Dependence of the density of Ga2Ni3Sn2 (Cm) on strain along [100] under uniaxial stress

Calculations with MACE-MPA-0 in MACE are used to determine the strain along [100] under uniaxial stress at which Ga2Ni3Sn2 (Cm) has a density of 7.992 g/cm³, within 0.005 g/cm³. Calculations are available only at -1, 0, +1 and +2 %, so the question can be answered only for these settings.

The first run, at 0 %, gives 7.963 g/cm³. Given that stretching a crystal usually lowers its density, and that the present value is too low, the setting −1 % follows. Its result is 7.992 g/cm³. That value is acceptable, and the search is complete.